Crystals of space group P3m1 that contain selenium screened by band gap

Here the question is which of 9 crystals of space group P3m1 that contain selenium reaches a band gap of 0.380 eV, give or take 0.080 eV. The band gap is computed for one candidate at a time, with LDA in ABINIT 10.8.3. The crystal structures used here had been relaxed beforehand with PBEsol. For all candidates, the mean atomic mass is known in advance:

| candidate | mean atomic mass (u) |
|---|---|
| Mg3Se2S | 43.82 |
| Cd2SeS | 83.96 |
| Mg2SeS | 39.91 |
| Zn3Se2S | 64.36 |
| Pb2SeS | 131.36 |
| MgCdTeSe | 85.82 |
| BeCdTeSe | 82.00 |
| Hg2SeS | 128.05 |
| Zn2SeS | 60.45 |

Among crystals of space group P3m1 that contain selenium, a higher mean atomic mass has mostly gone with a smaller band gap in earlier results. This guides which candidate to try next. The first candidate is Zn2SeS, and its band gap comes out as 1.338 eV. This is too high, so we move to a crystal with a higher mean atomic mass: MgCdTeSe, with 85.82 u. It gives 0.640 eV. The value is too high. Hg2SeS, whose mean atomic mass is higher at 128.05 u, comes next and gives 0.000 eV. After three runs, we stop the search without having found the crystal we were looking for. The rule we followed, together with the values obtained so far, places the wanted mean atomic mass between 85.82 u and 128.05 u. No candidate left on the list lies in that interval. The nearest value we obtained was 0.640 eV, for MgCdTeSe.